This memo reports a search for the biaxial strain in the (001) plane at which Ba2LaTaO6 (C2/m) has a band gap of 3.52 eV, to within 0.01 eV. All runs use PBEsol in the unnamed code. Only the following settings can be checked: -3, -2, -1 and 0 %.

Starting at −3 % yields 3.44 eV.

Run one was made at the end of the range and returned too low a value. That leaves settings on one side only. −1 % comes next and gives 3.58 eV.

On a linear estimate the target lies at about −1.9 %. Running at the nearest available setting, −2 %, yields 3.52 eV.

The result meets the target (3.52 eV) within tolerance. Search complete.